### Setting the volume per atom of SnSb2Te2Se2 (R-3m) by adjusting the biaxial strain in the (0001) plane

Using PBEsol in VASP, we look for the biaxial strain in the (0001) plane that brings the volume per atom of SnSb2Te2Se2 (R-3m) to 27.584 Å³, within 0.030 Å³. The set of possible runs is fixed: -1.6, -0.8, 0, +0.8 and +1.6 %.

A first calculation at 0 % yields 27.723 Å³.

So far the result is too high, and we know that stretching a crystal usually gives it more volume. That points to -0.8 % as the next setting. It gives 27.569 Å³.

The result lies within the tolerance, which ends the search after two runs.